**Setting the strain normal to the plane of NiRu3 (Pmm2) by varying the biaxial strain in the (001) plane**

The strain normal to the plane of NiRu3 (Pmm2) depends on the biaxial strain in the (001) plane. Runs with r2SCAN in VASP 6.6.1 are used to find where it comes to −1.05 %, within 0.10 %. Runs can only be done at -1.5, -0.75, +0.75 and +1.5 %. Nothing in between is available.

We start at −1.5 % and obtain 1.27 %. We know that a crystal that is stretched in a plane usually gets thinner across it. With the value so far too high, the next setting to try is +0.75 %. It gives −0.57 %. The linear estimate from the last two runs puts the target near +1.34 %. We run at +1.5 %, the closest setting, and obtain −1.11 %. This meets the tolerance, which ends the search after three runs.